**Target shear modulus among crystals that contain molybdenum**

Which of 12 crystals that contain molybdenum has a shear modulus of 89.59 GPa, to within 4.00 GPa? Calculations with PET-OMat-S in UPET 0.3.1, one candidate at a time, answer this.

We already have the formation energies of all the candidates from earlier work:

```
candidate  structure  formation energy (eV/atom)
Ta2NbMoC3         Pm                      −0.436
Mo3As2P        P-62c                      −0.355
Ti2AlMoC2     P6_3mc                      −0.667
MoPb2         P6_222                       0.744
HfMoSiC          R3m                      −0.390
ZrHfMo2N4         C2                      −1.005
WMo6            Fmmm                      −0.002
Nb2WMo3         Cmm2                      −0.026
VNi4Mo          Pmmm                      −0.158
Hf2TiMo      Heusler                       0.055
TaWMo2CN3       P3m1                      −0.487
Mo6Si2Ge       P-62m                      −0.138
```

Earlier results for crystals that contain molybdenum show that those with a higher formation energy mostly have a lower shear modulus, which guides the choice.

Starting with Ta2NbMoC3, the result is 115.39 GPa.

The result is too high. Choosing a higher formation energy, we take VNi4Mo, whose formation energy is −0.158 eV/atom, and get 91.05 GPa.

The result meets the target of 89.59 GPa, so this is the crystal we wanted.